Among 10 films with (001) faces that contain molybdenum, the one with a surface energy of 2.9 J/m², within 0.1 J/m², is sought. The surface energy is calculated for one candidate at a time with PBE in the unnamed plane-wave code.

The mean nearest-neighbour distance of each candidate, known from earlier calculations, is listed in the following table.

| candidate | crystal structure | film | mean nearest-neighbour distance (Å) |
|---|---|---|---|
| SrMoO4(001) | I4_1/a | 9.1 Å | 1.91 |
| MoPbO4(001) | I4_1/a | 9.2 Å | 1.92 |
| In2MoO6(001) | P4_2/mnm | 4.8 Å | 1.98 |
| MnMoO4(001) | P2/c | 5.0 Å | 1.81 |
| W2Mo5(001) | C2/m | 5.2 Å | 2.56 |
| GaMo4S8(001) | F-43m | 14.7 Å | 2.33 |
| TiMo2Si6(001) | C222 | 13.0 Å | 2.52 |
| WMo(001) | Imma | 4.5 Å | 2.58 |
| CoMo2S4(001) | C2/m | 16.1 Å | 2.28 |
| W2MoSi6(001) | C2/m | 8.9 Å | 2.53 |

Earlier results for films with (001) faces that contain molybdenum show that those with a larger mean nearest-neighbour distance mostly have a higher surface energy. This was used to guide the choice of candidates.

A first calculation is performed for TiMo2Si6(001) and yields a surface energy of 2.1 J/m². Since the value is too low, the search moves to a larger mean nearest-neighbour distance. For WMo(001), with 2.58 Å, 2.9 J/m² is obtained. This crystal is thus the one sought, and no further candidates were calculated. In total, two runs were made.